Finding a crystal with a set elastic constant C11 among crystals of two elements

Among 12 crystals of two elements, the aim was an elastic constant C11 of 527.10 GPa to within 10.00 GPa. Each candidate was calculated in turn with PET-OMAD-S in UPET 0.3.1.

Earlier calculations had given the volume per atom for every candidate, as listed below.

| candidate | structure | volume per atom (Å³) |
|---|---|---|
| BaTe | rock salt | 41.87 |
| ScPt2 | cubic Laves | 17.03 |
| AlOs | CsCl type | 13.40 |
| Mg3Sb2 | P-3m1 | 25.70 |
| BaBi3 | Cu3Au type | 32.39 |
| SiGe | wurtzite | 21.19 |
| Au3Pb | Cu3Au type | 19.60 |
| Ga4C3 | R-3m | 12.35 |
| LaAg2 | cubic Laves | 22.20 |
| InAs | Pa-3 | 25.64 |
| InF3 | R-3c | 15.31 |
| TaO | Pm-3m | 12.23 |

In earlier results for crystals of two elements, the elastic constant C11 was mostly lower when the volume per atom was larger. The candidates were chosen with this in mind.

1. The elastic constant C11 of InAs, the first candidate, was 85.71 GPa.
2. Since the result was too low, we chose TaO, with a smaller volume per atom of 12.23 Å³. It gave 532.52 GPa.

It met the target of 527.10 GPa, so no further crystals were examined.